### Which of the crystals of space group P-3m1 has the wanted formation energy

Which of the 14 crystals of space group P-3m1 has a formation energy of −1.536 eV/atom, within 0.100 eV/atom? We calculate the formation energy of one candidate after another with PBEsol in GPAW.

Each candidate's mean atomic mass is known already. These values are listed below.

| candidate | mean atomic mass (u) |
|---|---|
| Al6CoCu2 | 39 |
| Ba2NbSbTe6 | 125 |
| Cu2Pt3 | 142 |
| FePd | 81 |
| LuYAl2O6 | 41 |
| Cs2MgHfBr6 | 95 |
| RbAu3Se2 | 139 |
| ZrNb2N3 | 53 |
| Ba3As2S8 | 63 |
| Hf3Ti3Al2C4 | 65 |
| Ba2TiNbO6 | 51 |
| ScTaP2 | 72 |
| Zr2TiN3 | 45 |
| Sr3Sc2TiO9 | 36 |

Within crystals of space group P-3m1, those with a higher mean atomic mass have in earlier results mostly shown a higher formation energy, so the mean atomic mass serves as a guide when choosing among the candidates.

Ba3As2S8 is calculated first, and its formation energy is −1.113 eV/atom.

The result is too high, so we pick ZrNb2N3, which has a lower mean atomic mass of 53 u. Its calculation gives −1.459 eV/atom.

This is the crystal we were looking for, so the search ends here after two runs.